I want to find, among 10 crystals of three elements, one with a band gap of 3.343 eV, within 0.100 eV. I compute the candidates one after another with PBE in Quantum ESPRESSO. All structures used here had first been relaxed with r2SCAN. For every candidate I already have the mean atomic mass:

```
candidate,mean atomic mass (u)
IrMoO5 (Amm2),52.60
CsTaSe3 (P6_3mc),110.15
K2PtCl6 (Fm-3m),54.00
HfSiC2 (R3m),57.65
YSF (R-3m),46.65
AgPtRu2 (P3m1),126.27
TaW3Mo2 (Amm2),154.06
V2Cu3Sb4 (P6_3/mmc),86.62
ScAlO3 (R3c),23.99
CaZrO3 (cubic perovskite),35.86
```

In earlier results for crystals of three elements, the ones with a higher mean atomic mass have mostly shown a smaller band gap. This guides which candidate I try next.

My first calculation is for AgPtRu2. It gives 0.000 eV. The last value is too low. I continue with YSF, whose mean atomic mass of 46.65 u is lower, and get 3.089 eV. I estimate with a straight line through the last two results that the target lies at a mean atomic mass of about 40.10 u. The nearest remaining candidate, CaZrO3 (35.86 u), gives 3.354 eV. This crystal is the one I was looking for, so the search ends here.